**Adjusting thickness of a film with (10-10) faces to reach a chosen electron affinity in InN (wurtzite)**

Goal: an electron affinity of 4.859 eV (tolerance 0.020 eV) for InN (wurtzite), by adjusting the thickness of a film with (10-10) faces. Method: HSE06 in VASP. Structural relaxation was done separately, with r2SCAN, before these runs. Only the settings 6.1, 9.2, 12.3 and 15.3 Å are open to me for calculations.

I began with a run at 12.3 Å, which gave 4.791 eV. The value is below the target. To find the direction, I tried 15.3 Å, which gave 4.858 eV. The result lies within the tolerance of the target, so no further runs are needed.